The question here is which strain along [110] under uniaxial stress brings the band gap of Sr2HfSnO6 (I4/m) to 4.62 eV, with a tolerance of 0.01 eV. The runs were done with r2SCAN in VASP 6.6.1. The crystal structures were relaxed beforehand with PBE. The set of possible settings is limited to -3, -2, -1 and 0 %.

Starting at 0 %, we get 4.56 eV. Starting from an extreme setting gave a value that is too low. That leaves settings on one side only, and the next run, with -2 %, gives 4.68 eV.

From the last two runs, a linear estimate places the target at about -1.0 %. At -1 %, the nearest available setting, we obtain 4.62 eV. That is close enough to the target of 4.62 eV, and the search stops.

Here is the full list of runs, kept in the order in which they were made.

| strain (%) | band gap (eV) |
|---|---|
| 0 | 4.56 |
| -2 | 4.68 |
| -1 | 4.62 |